# Finding the pressure that gives BaSe (rock salt) the wanted band gap

This search looks for the pressure that gives BaSe (rock salt) a band gap of 2.120 eV, within 0.005 eV. All runs use PBEsol in SIESTA. Runs can only be done at the following settings: 0, 0.5, 1 and 1.5 GPa.

We start at 0 GPa and get 2.193 eV.
With the first run at one end of the range and its value too high, the remaining choices all lie on one side. Running 1 GPa gives 2.137 eV.
The last two runs, joined by a straight line, point to about 1.30 GPa. So we take 1.5 GPa, the closest available setting, which gives 2.110 eV.
The search ends without a match. The target of 2.120 eV lies between the results for 1 GPa and 1.5 GPa, which are neighbouring settings, but neither result is within the tolerance. The closest is 1.5 GPa with 2.110 eV. A straight line between the two results would reach the target at about 1.31 GPa.